At which pressure does the volume per atom of Bi2AsSeCl (I-4m2) come to 28.1 Å³, within 0.1 Å³? Calculations with PET-OMat-S in UPET answer this. Calculations can be run only at the following settings: 0, 0.5, 1 and 2 GPa.

We start at 0 GPa, which gives 28.5 Å³. So far the result is too high. It is known that pressure lowers the volume per atom, and this points to 1 GPa as the next setting. That run gives 27.9 Å³. A straight line through the last two runs reaches the target at about 0.67 GPa. The nearest available setting is 0.5 GPa, which gives 28.1 Å³. This is within the tolerance, so the search ends here after three runs.